### Adjusting biaxial strain in the (110) plane to reach a target maximum zone-centre phonon frequency without LO shift in WSi2 (I4/mmm)

For WSi2 (I4/mmm), the biaxial strain in the (110) plane is sought at which the maximum zone-centre phonon frequency without LO shift equals 457.1 cm⁻¹ to within 5.0 cm⁻¹. The maximum zone-centre phonon frequency without LO shift is calculated with PBEsol using VASP 6.6.1. It should be recorded that runs were possible at -3, -1.5, 0, +1.5 and +3 % and at no other settings.

Starting at +1.5 %, the calculation yielded 420.3 cm⁻¹.

As the value is too low and the direction is not yet known, a second point was calculated at +3 %. The result was 398.5 cm⁻¹.

The last two results, joined by a straight line, indicate roughly -1.0 %. At -1.5 %, the closest setting, the result was 471.9 cm⁻¹.

A straight line through the last two runs reaches the target at about -0.6 %. The nearest available setting, 0 %, gave 444.8 cm⁻¹.

No available setting gives a result within the tolerance. The two settings on either side of the target of 457.1 cm⁻¹ are -1.5 % and 0 %, and the closer of them is 0 %, which gave 444.8 cm⁻¹. Linear interpolation between their results indicates a setting of about -0.7 %.